Target: an ionisation energy of 4.684 eV, within 0.100 eV, for one of 11 films that contain calcium. Calculations are done one at a time with r2SCAN in the unnamed code. Each candidate already has a calculated band gap. These are:

| candidate | crystal structure | film | band gap (eV) |
|---|---|---|---|
| Ca2PN3(001) | Cmce | 11.2 Å | 2.93 |
| SrCaZn4P4(010) | C2/m | 6.0 Å | 1.09 |
| CaC2(001) | I4/mmm | 9.5 Å | 2.12 |
| CsCaBr3(10-10) | P6_3/mmc | 6.7 Å | 5.06 |
| BaCaCu2O3(100) | – | 13 Å, Ca at the surface | 1.85 |
| Sr2Ca2BiSbO(100) | I4mm | 4.8 Å | 0.76 |
| CaSb2O6(11-20) | P-31m | 5.3 Å | 2.87 |
| Ca2Ge3O8(110) | C2/m | 5.1 Å | 3.80 |
| CaF2(010) | Pnma | 8.9 Å | 7.27 |
| Ba6Sr5Ca4S15(100) | – | 11 Å, Ca at the surface | 2.00 |
| CaPbH4(100) | Pmn2_1 | 7.2 Å | 1.72 |

Guide for the choice: in earlier results for films that contain calcium, band gap and ionisation energy mostly rise together.

Beginning with CaC2(001) gives 6.313 eV. Since the value is too high, a crystal with a smaller band gap is chosen next. This is Sr2Ca2BiSbO(100), with 0.76 eV, and it gives 3.084 eV. On a linear estimate, the required band gap is about 1.43 eV. The nearest remaining crystal, CaPbH4(100) with 1.72 eV, gives 4.737 eV. This crystal fits the target, and the search ends after three runs.